## Search over biaxial strain in the (010) plane for a target strain normal to the plane in Zr3HfN4 (Cmmm)

Calculations with PBEsol in CP2K were run to find the biaxial strain in the (010) plane that brought the strain normal to the plane of Zr3HfN4 (Cmmm) to 0.6 % within 0.1 %. Runs were restricted to -1.6, -0.8, +0.8 and +1.6 %.

The search started at -0.8 %, which gave 0.3 %. The last result was too low. The next setting, -1.6 %, was chosen on the side indicated by the fact that a crystal that is stretched in a plane usually gets thinner across it. It gave 0.6 %. This was within the tolerance, and the search ended after two runs.